Calculations with PBEsol in VASP 6.6.1 are used to identify which of 11 films with (110) faces has a work function of 3.105 eV, within 0.070 eV. The candidates are treated one at a time.

The table below gives, for each candidate, the mean nearest-neighbour distance from earlier calculations.

| candidate | crystal structure | film | mean nearest-neighbour distance (Å) |
|---|---|---|---|
| CdPtPb(110) | – | 9 Å, Cd at the surface | 2.757 |
| AlFe2Ni3(110) | – | 10 Å, Al at the surface | 2.453 |
| LuS(110) | rock salt | 7.5 Å | 2.610 |
| Co5Pd(110) | P4/mmm | 3.6 Å | 2.331 |
| LiHg(110) | CsCl type | 4.6 Å | 2.873 |
| LiGd(110) | CsCl type | 5.2 Å | 3.208 |
| HfTiSi4(110) | F222 | 8.4 Å | 2.534 |
| AlNi(110) | CsCl type | 6.1 Å | 2.434 |
| FeCo2Pt(110) | Pmmm | 8.4 Å | 2.455 |
| Ca3La2(110) | – | 10 Å, La at the surface | 3.751 |
| PbSe(110) | rock salt | 10.8 Å | 2.941 |

For films with (110) faces, earlier results indicate that the work function is mostly smaller where the mean nearest-neighbour distance is larger. The choice of the next candidate follows this. The first crystal calculated is Ca3La2(110), with the result 2.744 eV. As the value falls short of the target, the next candidate is chosen with a smaller mean nearest-neighbour distance. This is LiGd(110) (3.208 Å), which yields 3.147 eV. This identifies the crystal sought, after two runs.